The aim here is to find the strain along [001] under uniaxial stress that gives GeB12C2 (Cm) a band gap of 3.710 eV, within 0.030 eV. I ran the calculations with GLLB-SC in GPAW. The geometries were relaxed with PBEsol in a separate step before I ran these calculations. The settings are limited to -2.4, -1.2, 0, +1.2 and +2.4 %, so any run has to use one of them.

I began with a run at 0 % and got 3.596 eV. The value is too low, and one run alone does not show the direction. A second run at −2.4 % gave 3.800 eV. A straight line through the last two runs reaches the target at about −1.3 %. The nearest setting available is −1.2 %, and it gave 3.699 eV. Since this lies within the tolerance, no further runs were needed. The search took three runs in total.